This section searches 8 crystals of space group P4/mmm for one whose elastic constant C33 is 77.07 GPa, within 10.00 GPa. Each candidate is calculated in turn with PBEsol in VASP 6.6.1. The table below collects the volume per atom of the candidates, as found in earlier calculations.

```
candidate  volume per atom (Å³)
CsN3                       22.0
ScPb2SbO6                  13.3
TaNbSi2                    16.6
NbAl3Ni2                   13.2
Zn4InAs3                   20.2
HfCrC2                     10.5
TiAlRu2                    13.7
Al2SbP                     19.8
```

Since earlier results for crystals of space group P4/mmm show that those with a larger volume per atom mostly have a lower elastic constant C33, the volume per atom of each candidate offered a guide to where its elastic constant C33 would lie.

CsN3 is calculated first. Its elastic constant C33 is 51.71 GPa. This is too low, so a crystal with a smaller volume per atom is next: Zn4InAs3, whose volume per atom is 20.2 Å³. It gives 72.00 GPa. This is the crystal sought, since its result meets the target of 77.07 GPa.